This search targets a volume per atom of 18.405 Å³ (within 0.070 Å³) for Ag5I2F3 (Immm) by varying the pressure. All runs use MACE-MPA-0+D3(BJ) in MACE. Only the settings 0, 1.5, 3 and 4.5 GPa could be computed, so the answer has to be chosen from among them.

At 0 GPa, the first calculation yields 19.357 Å³. At this point my result was too high. It is known that pressure lowers the volume per atom, so the next setting I chose was 1.5 GPa, and it yielded 18.821 Å³.

From a linear estimate based on the last two runs, I expect the target near 2.7 GPa. I run the closest available setting, 3 GPa, and obtain 18.384 Å³. The result agrees with 18.405 Å³ within the tolerance, which concluded the search. In total I made three runs.